Among 14 crystals of space group P4/mmm, we look for one with a Young's modulus of 109.09 GPa within 5.00 GPa, calculating candidates one at a time with PET-OMAD-S in UPET 0.3.1. Previously calculated volumes per atom of the candidates are given in the table below.

```
candidate	volume per atom (Å³)
La6MgIn	31.221
Sc2SbAs	22.210
Hf2CN	11.788
Y2PS	21.172
Pb4Te2SeS	30.550
K2HCl	27.913
Sr2TeSe	33.080
NaSc2HgTe4	26.431
ZnAl7	16.020
CsPbBrCl2	37.106
GaAuBi2	23.846
CaLa	37.593
Al3Cu	14.590
NiIrSi4	14.090
```

Among crystals of space group P4/mmm, a larger volume per atom has mostly gone with a lower Young's modulus in earlier results. The choice is guided by this.

Sr2TeSe comes first and gives 56.67 GPa.

Being too low, the result calls for a smaller volume per atom. K2HCl, with 27.913 Å³, gives 24.80 GPa.

K2HCl moved away from the target despite the rule of thumb, showing that the volume per atom does not decide alone. The search continues. Being too low, the result calls for a smaller volume per atom. Y2PS, with 21.172 Å³, gives 133.39 GPa.

A linear estimate from the last two results places the target at a volume per atom of about 22.680 Å³. The closest remaining candidate is Sc2SbAs, at 22.210 Å³, which gives 106.88 GPa.

This crystal matches the target of 109.09 GPa within tolerance and is the one sought, found after four runs.